The task was to find the pressure that brought the volume per atom of MgTe (P4_2/mnm) to 33.3 Å³, within 0.1 Å³. Calculations were done with PBEsol in VASP 6.6.1. The search was limited to the settings for which runs were possible, namely 0, 0.5, 1 and 1.5 GPa.

A first run at 0 GPa gave 34.9 Å³. Because pressure lowers the volume per atom, and the value so far was too high, we moved to 0.5 GPa. It gave 34.3 Å³.

A linear estimate from the last two runs put the target near 1.33 GPa, so we ran at 1.5 GPa, the closest setting available. It gave 33.3 Å³. It was within the tolerance, so the search stopped there.

The runs described above are summarised below in chronological order.

```
pressure (GPa)  volume per atom (Å³)
0                               34.9
0.5                             34.3
1.5                             33.3
```